Finding the share of Pt replaced by Pd that gives LiCdPt6 (P4/mmm) a chosen density of states near the Fermi level

The task is to find the share of Pt replaced by Pd at which LiCdPt6 (P4/mmm) has a density of states near the Fermi level of 0.717 states/eV per atom, give or take 0.005 states/eV per atom. We use PBE in SIESTA and try one setting after another. It is important to know that the atomic positions and cell shapes came from an earlier relaxation with PBEsol. Only 0, 25, 58.3, 83.3 and 100 % are available as settings for the runs, and any answer must be chosen from among them.

We begin with a first run at 100 %, which gives 0.815 states/eV per atom. Since the first run sat at the edge of the available settings and its value was too high, all remaining candidates lie on one side. Of these, 83.3 % comes next, and it gives 0.789 states/eV per atom.

Using a straight line through the last two points, we estimate that the target lies at about 37 %. The run at 25 %, the nearest available setting, yields 0.751 states/eV per atom. Since the direction was right but the distance too small, the next run is at 0 %, which yields 0.717 states/eV per atom. That result is close enough to the target, 0.717 states/eV per atom, and the search ends after four runs.